## Worked example: which pressure yields the wanted volume per atom for LaTaP2Cl2 (R-3m)

The task is to find the pressure that brings the volume per atom of LaTaP2Cl2 (R-3m) to 23.189 Å³, within 0.100 Å³. Each run is a calculation with PBE in VASP. Runs are possible only at the settings 0, 2, 4 and 6 GPa.

At 6 GPa, the calculation gives 21.071 Å³. We have a value that is too low. It is known that pressure lowers the volume per atom. That points the search toward 2 GPa. With 2 GPa we obtain 22.498 Å³. We draw a straight line through the last two results. It meets the target near 0.1 GPa. We run at 0 GPa, the closest setting, and get 23.224 Å³. We are done. The setting 0 GPa gives 23.224 Å³, which meets the target of 23.189 Å³. In total we needed three runs.